**Picking a crystal by its ionisation energy among films that contain arsenic**

Out of 10 films that contain arsenic, we want the one with an ionisation energy of 5.47 eV, give or take 0.04 eV. Each candidate gets its own PBE run in GPAW 26.7.0. The geometries here were relaxed with PBEsol first. These calculations used them as they were.

First, the band gap of each candidate. These come from earlier calculations.

```
candidate	crystal structure	film	band gap (eV)
Ga2AsN(11-20)	P3m1	7.1 Å	0.6
Al2InAs3(11-20)	P3m1	4.1 Å	1.8
AlGaAsN(11-20)	P3m1	7.0 Å	0.9
B2SbAs(11-20)	R3m	7.1 Å	0.3
Al6Sb3AsP2(010)	Cm	18.6 Å	0.4
Ga3As2P(10-10)	P6_3mc	10.2 Å	1.0
CdGeAsP(11-20)	R3m	8.1 Å	0.2
SrZn2SbAs(11-20)	P3m1	6.5 Å	0.6
Mg5Si5Sb2As8(11-20)	–	10 Å, Sb at the surface	0.3
Al2AsP(11-20)	R3m	9.9 Å	0.8
```

Earlier results for films that contain arsenic show a pattern. Those with a larger band gap mostly have a higher ionisation energy. We use that to pick the next candidate.

We start with Ga3As2P(10-10). Its ionisation energy comes out at 4.92 eV. Too low. So next we want a larger band gap. That's Al2InAs3(11-20), at 1.8 eV. It gives 5.44 eV. That matches 5.47 eV. This is the one. It took two runs.